# Matching a target minimum direct gap within a set of crystals of space group R3m

Using LDA in GPAW, we work through 11 crystals of space group R3m, one at a time, in search of a minimum direct gap of 0.95 eV within 0.08 eV. Earlier calculations give the mean nearest-neighbour distance of each candidate, as the following table lists.

```
candidate  mean nearest-neighbour distance (Å)
BeCdSeS                                 2.2081
GeSnTe2                                 2.9529
SiGe9                                   2.4204
AlBAs2                                  2.1616
Pb2TeSe                                 2.8958
ZnBeS2                                  2.1332
ZnBeTeSe                                2.3024
SrTiO3                                  2.0696
GaInAsP                                 2.4159
MoTeS                                   2.4904
BiAsTeSe2                               2.7823
```

Among crystals of space group R3m, a larger mean nearest-neighbour distance mostly goes with a smaller minimum direct gap, according to earlier results. The search uses this to pick the next candidate. We calculate ZnBeS2 first and obtain 3.28 eV. The result is too high. A larger mean nearest-neighbour distance points to Pb2TeSe, with 2.8958 Å, and the calculation gives 0.91 eV. With this value within the tolerance, the search has found its crystal after two runs.